# Matching a target density among crystals of space group P6_3/mmc

The aim was to find which of 8 crystals of space group P6_3/mmc had a density of 11.345 g/cm³, within 0.300 g/cm³. The density was calculated with PET-OMat-S in UPET, one candidate at a time. The known values of mean atomic mass for the candidates were:

| candidate | mean atomic mass (u) |
|---|---|
| Na2LiSn | 43 |
| Ba3ReH7 | 55 |
| HfFe2 | 97 |
| Mo2N | 69 |
| MnCoSi | 47 |
| Zr2S | 72 |
| Co2Ge | 63 |
| Pt2Bi3 | 203 |

In earlier results for crystals of space group P6_3/mmc, those with a higher mean atomic mass had mostly shown a higher density. The candidates were selected on this basis. The search started with Zr2S, for which the result was 5.828 g/cm³. The value lay below the target. Pt2Bi3, with a higher mean atomic mass of 203 u, was calculated next and gave 13.228 g/cm³. Since the value was above the target, the search moved to a lower mean atomic mass with HfFe2, at 97 u, which gave 11.525 g/cm³. This crystal met the tolerance, and the search stopped after three runs.